Screening of crystals that contain boron for a target band gap

The search concerned 12 crystals that contain boron. A band gap of 1.07 eV, with a tolerance of 0.10 eV, was to be found, and the candidates were calculated one at a time at the revTPSS level with VASP. Prior to these calculations, the structures were relaxed with PBE.

The following table lists the candidates together with their known mean atomic mass.

| candidate | structure | mean atomic mass (u) |
|---|---|---|
| Al2InBN4 | P3m1 | 29 |
| FeB | Pnma | 33 |
| GaBP2 | R3m | 36 |
| B4Sb3P | Amm2 | 55 |
| AlIn2BSb4 | P-4m2 | 94 |
| BN | wurtzite | 12 |
| ScGa2B3N6 | P3m1 | 25 |
| LaAl2B | P6_222 | 51 |
| B3P2N | P3m1 | 18 |
| ZrB2 | P6/mmm | 38 |
| ScAl2BN4 | Pm | 21 |
| AlGa2B3N6 | P3m1 | 24 |

The selection is guided by earlier results for crystals that contain boron, in which a higher mean atomic mass mostly went with a smaller band gap.

B4Sb3P was calculated first, yielding a band gap of 0.32 eV. A result below the target was obtained, so LaAl2B was selected, having a lower mean atomic mass of 51 u. The calculation gave 0.00 eV. For LaAl2B, the deviation from the target increased, in contradiction to the rule of thumb. Factors other than the mean atomic mass must contribute, and further candidates were considered. Since the last result was too low, a candidate with a lower mean atomic mass was taken. For GaBP2 (36 u), 0.45 eV was obtained. Since the last result was too low, a candidate with a lower mean atomic mass was taken. For ScGa2B3N6 (25 u), 1.30 eV was obtained. A linear estimate from the last two results indicated a mean atomic mass of about 28 u. The nearest remaining candidate, Al2InBN4 (29 u), yielded 1.00 eV. The target of 1.07 eV is thus met within the tolerance, and the search is concluded after five runs.